## Finding the biaxial strain in the (100) plane at which WMoSe2S2 (Cm) has the desired effective hole mass

Calculations with LDA, run in SIESTA 5.4.2, are used to find the biaxial strain in the (100) plane that gives WMoSe2S2 (Cm) an effective hole mass of 0.91 mₑ within 0.01 mₑ. The crystal structures had been relaxed beforehand with a different method, r2SCAN+D3(BJ). Only the settings -1.5, -0.75, 0, +0.75 and +1.5 % are available for runs.

The initial run at +1.5 % gives a value of 0.71 mₑ. The first value, obtained at the extreme setting, falls short of the target. Only one side is left open, and the next run, with 0 %, gives 0.80 mₑ.

Drawing a straight line through the last two results places the target at about -1.83 %. The run is made at -1.5 %, the nearest setting, and gives 0.91 mₑ. Since this is within the tolerance, the search is closed, having taken three runs in total.